# Screening formation energies of crystals that contain lanthanum

This entry looks for a formation energy of -0.48 eV/atom, to within 0.10 eV/atom, among 13 crystals that contain lanthanum, calculating one candidate at a time with r2SCAN in the unnamed plane-wave code. The table below collects the mean nearest-neighbour distance of each candidate, known from previous calculations.

\begin{tabular}{lrr}
\hline
candidate & structure & mean nearest-neighbour distance (Å) \\
\hline
LaNbO4 & C2/c & 1.973 \\
LaAl6 & Pm-3m & 2.679 \\
LaInAs & I4\_1md & 2.908 \\
La2BiTe & I4\_1/amd & 3.280 \\
LaYO3 & P-3m1 & 2.349 \\
La4BiSb3 & Pm-3m & 3.293 \\
Li2La2Si3O10 & I4/mmm & 1.834 \\
LaYTa2O8 & C2 & 1.972 \\
AcLa7 & Fm-3m & 3.769 \\
La12Mg2InPb & P1 & 3.398 \\
LaAuGe & P6\_3mc & 2.803 \\
La2ScAlO6 & R-3 & 2.032 \\
LaAl2BiO6 & I-42m & 2.021 \\
\hline
\end{tabular}

For crystals that contain lanthanum, past results show a larger mean nearest-neighbour distance usually together with a higher formation energy. Candidates are picked accordingly. For LaNbO4, the first candidate, the calculated formation energy is -3.43 eV/atom. Since this falls short, a candidate with a larger mean nearest-neighbour distance is chosen: La2BiTe (3.280 Å), which returns -1.60 eV/atom. Below target, so the next pick is AcLa7, whose mean nearest-neighbour distance, 3.769 Å, is larger. Result: 0.01 eV/atom. A linear estimate from the last two results places the target near a mean nearest-neighbour distance of 3.620 Å. The closest remaining candidate is La12Mg2InPb (3.398 Å), which gives -0.21 eV/atom. The result lies above the target, so the search moves to a smaller mean nearest-neighbour distance. La4BiSb3, at 3.293 Å, gives -1.48 eV/atom. Search closed without a result. The target was -0.48 eV/atom, and from the completed runs and the search rule the mean nearest-neighbour distance needed falls between 3.293 Å and 3.398 Å. For the candidates still untried, every mean nearest-neighbour distance lies outside that range. La12Mg2InPb's result of -0.21 eV/atom came closest.